# Which of the crystals that contain hafnium meets the density requirement

We look for a crystal with a density of 7.1 g/cm³, within 0.2 g/cm³, among 14 crystals that contain hafnium. Candidates are calculated one at a time with PET-OMat-S, using UPET 0.3.1.

The known mean atomic mass of all candidates is listed below.

```
candidate,structure,mean atomic mass (u)
Hf3NbN4,R-3m,86
Hf2P2S,P-3m1,90
HfCrN2,P-3m1,65
HfMo2,cubic Laves,123
HfWN2O2,Pc,70
HfSi2C3,P6_3mc,45
HfSn3O8,P2,55
ScZrHf2N,Cmcm,101
HfTi2Mo3N6,P3m1,54
Sr3ZrHfTiO9,Amm2,48
Li2HfWO6,R3,47
ZrHf3Nb2C3N3,Pm,74
HfTe,WC type,153
KLaHf2O6,Pmm2,63
```

In earlier results for crystals that contain hafnium, the mean atomic mass and the density mostly rise together, so that a higher mean atomic mass tends to mean a higher density. The candidates are picked with this in mind.

The first candidate is Hf3NbN4, and its density comes out at 12.4 g/cm³. Since the value is too high, the next choice is Li2HfWO6, with a lower mean atomic mass of 47 u. The result is 7.1 g/cm³. This is the crystal the search was looking for.